The question for WO2F2 (Pmc2_1) is which biaxial strain in the (100) plane puts its band gap at 2.481 eV, allowing 0.030 eV either way. We find out with rev-vdW-DF2 calculations in VASP 6.6.1. The settings available for the runs were -1, 0, +1 and +2 %, and no others.

At 0 %, the first calculation gives 2.124 eV. Since the value is too low and one run leaves the direction open, we add a run at +2 %, giving 2.480 eV. With this result inside the tolerance, we can stop the search.